Question: which pressure brings the density of TiVGe2 (Pmmm) to 6.922 g/cm³, within 0.010 g/cm³? Method: PBEsol in VASP. Calculations can be run at 0, 1.5, 3, 4.5 and 6 GPa and at no other settings.

The first calculation is done at 1.5 GPa. It gives 6.955 g/cm³. So far the result is too high. Since pressure raises the density, the search moves to 0 GPa. The value there is 6.881 g/cm³. The results for 0 GPa and 1.5 GPa lie on either side of 6.922 g/cm³. These two settings are neighbours, so nothing lies between them. Neither is close enough. 1.5 GPa comes closest, with 6.955 g/cm³. Interpolating in a straight line gives about 0.8 GPa.